## Which biaxial strain in the (111) plane gives MnAu (CsCl type) the wanted in-plane stress

This search sought the biaxial strain in the (111) plane giving MnAu (CsCl type) an in-plane stress of 5.85 GPa, within 0.70 GPa. All runs used PBE with GPAW 26.7.0. Runs were possible only at -3, -1.5, +1.5 and +3 %.

Run 1 was made at −3 % and gave −8.32 GPa. It is known that more stretching needs more tensile stress. Because the current value was too low, −1.5 % was chosen next. It gave −3.96 GPa.

A linear estimate from the last two runs put the target near +1.9 %. The run at +1.5 %, the closest setting available, gave 3.43 GPa. A straight line through the last two runs reached the target at about +2.5 %. The nearest available setting, +3 %, gave 6.32 GPa. That met the target of 5.85 GPa within the tolerance, which closed the search.